We look for the strain along [001] under uniaxial stress that brings the transverse strain of MgNi3C (Pm-3m) to -0.401 %, to within 0.040 %, with PBE calculations run in VASP 6.6.1. Only -1.6, -0.8, +0.8 and +1.6 % are available as settings for the runs.

The run at -0.8 % comes first and returns 0.200 %.

The current result is too high. Because a crystal that is stretched in one direction usually shrinks across it, the step goes to +1.6 %. It gives -0.384 %.

The result is close enough to -0.401 %, and the search ends here.